## Search among crystals of space group Cm that contain oxygen for a target longitudinal speed of sound

This memo sets out a search among 12 crystals of space group Cm that contain oxygen for a longitudinal speed of sound of 6.39 km/s within 0.09 km/s, calculating one candidate at a time with rigid-ion Morse in LAMMPS. The following table gives the known mean atomic mass for every candidate.

| candidate | mean atomic mass (u) |
|---|---|
| MgZnGeO4 | 32 |
| Mg2Zn3O5 | 32 |
| MnZn5O6 | 40 |
| Mg2Ti3SnO10 | 29 |
| Mg2TiSn3O10 | 38 |
| MgZn5O6 | 37 |
| MgZnSi2O6 | 24 |
| Sc2SiGeO7 | 28 |
| MgGeO3 | 29 |
| MgZn6O7 | 38 |
| MgZnO2 | 30 |
| Mg4Zn3O7 | 29 |

Past results for crystals of space group Cm that contain oxygen suggest that a higher mean atomic mass mostly means a lower longitudinal speed of sound, and this is used to guide the search. MgZnSi2O6 was calculated first and gives 7.96 km/s. Since the value is too high, the search moves to a higher mean atomic mass and takes MgZnGeO4 (32 u), which yields 5.61 km/s. The value falls short of the target. We therefore moved to Sc2SiGeO7, whose mean atomic mass is lower at 28 u, and obtained 8.24 km/s. Being too high, this points towards a higher mean atomic mass. The candidate MgZnO2, with a mean atomic mass of 30 u, gives 6.48 km/s. The result lies within tolerance of the target of 6.39 km/s, so the search closes with this crystal.